Crystals of three elements screened for a given effective electron mass

We searched 13 crystals of three elements for one with an effective electron mass of 1.1 mₑ, within 0.1 mₑ, calculating the effective electron mass of each candidate in turn with r2SCAN+rVV10 in VASP 6.6.1. The geometries came from an earlier relaxation with rev-vdW-DF2. We started from the minimum direct gap of the candidates, which earlier calculations had already provided, as given below.

```
candidate          minimum direct gap (eV)
W3MoSe8 (P-6m2)                       1.33
Pb2SO (P-4m2)                         0.73
Sc2Ge2S5 (P-3m1)                      1.08
Pb3SeO6 (P2_1/m)                      2.61
BaSn3O4 (Cm)                          1.06
Ge8Se7S (Pm)                          1.11
WMoSe4 (Pmma)                         1.26
Cd2Bi2Se5 (P-3m1)                     0.64
WMo3O8 (P-6m2)                        1.46
SrSnO2 (P4mm)                         1.44
Sn2AsBr (Pmn2_1)                      0.94
InB2N3 (P6_3/mcm)                     2.65
In2IBr (Amm2)                         1.43
```

Among crystals of three elements, earlier results indicated that the effective electron mass was mostly larger where the minimum direct gap was larger. The search was guided by this.

The calculation for the first candidate, WMoSe4, gave 0.7 mₑ. The result was below the target, and we moved to a larger minimum direct gap with Pb3SeO6 (2.61 eV), which gave 1.1 mₑ. With this result close enough to 1.1 mₑ, the search among the crystals was complete.